Goal: a mean nearest-neighbour distance of 3.093 Å (within 0.001 Å) for Pb3TeSe2 (P-3m1), reached by changing the biaxial strain in the (0001) plane. Calculations were done with PBEsol in VASP 6.6.1. Runs were only possible at -1.5, -0.75, 0, +0.75 and +1.5 %.

Starting at 0 %, we obtained 3.086 Å. Because stretching a crystal usually moves its atoms apart and the last result was too low, the next setting followed directly: +0.75 %. Its run gave 3.093 Å. That result met the target of 3.093 Å, and no further runs were made.